Tuning the density of BAs (P6_3/mmc) by biaxial strain in the (0001) plane

I need the biaxial strain in the (0001) plane at which BAs (P6_3/mmc) has a density of 3.90 g/cm³, with a tolerance of 0.01 g/cm³. To find it I ran r2SCAN+rVV10 calculations in VASP 6.6.1 at several settings. The settings open to me are -1, -0.5, 0, +0.5 and +1 %. Nothing in between can be run.

The first run, at 0 %, gives 3.86 g/cm³. It is known that stretching a crystal usually lowers its density. The value I have is too low, so I stepped to -1 % on the appropriate side and obtained 3.94 g/cm³. A linear estimate from the last two points puts the target near -0.50 %. I ran the closest setting, -0.5 %, and got 3.90 g/cm³. That meets the target within tolerance. I ended the search after three runs.